For WS2 (single layer), the share of S replaced by Se giving a mean nearest-neighbour distance of 2.495 Å, to within 0.006 Å, was sought through a series of calculations with optB88-vdW in CP2K. At no setting other than 0, 16.7, 66.7, 83.3 and 100 % was a run possible.

A first calculation at 0 % yielded 2.423 Å. The value from the first run was too low, and that run had already used a setting at the limit of the range. This left settings on one side only. The run with 66.7 % gave 2.482 Å. The straight line through the two most recent results crossed the target near 81 %. At 83.3 %, the nearest available setting, the result was 2.498 Å. With this value inside the tolerance, the search was complete after three runs.